### Setting the band gap of Al3GaO6 (R-3) through the choice of biaxial strain in the (0001) plane

Using VASP with PBEsol, we change the biaxial strain in the (0001) plane for Al3GaO6 (R-3) until its band gap lies within 0.030 eV of 4.482 eV. The available settings are -2, -1, 0, +1 and +2 %, and no others.

The first run, at 0 %, gives 4.701 eV. Since one run cannot tell which way lowers the value, the next run is at +2 %, giving 4.277 eV. A straight line through the last two results points to roughly +1.0 %. We take +1 %, the nearest setting available, and get 4.493 eV. The result is close enough to 4.482 eV, and the search ends here.